For Sc2AlInN4 (P-4m2), the biaxial strain in the (001) plane is sought at which the volume per atom amounts to 13.745 Å³, with a tolerance of 0.006 Å³. Calculations with r2SCAN in VASP serve to find it. The settings open to calculation are restricted to -0.75, 0, +0.75 and +1.5 %.

A value of 13.683 Å³ results from the first run, at 0 %.

Because the current result is too low and stretching a crystal usually gives it more volume, the search proceeds to +1.5 %. The value found there is 13.743 Å³. The deviation from the target of 13.745 Å³ is within the tolerance, so the search stops here, after two runs in all.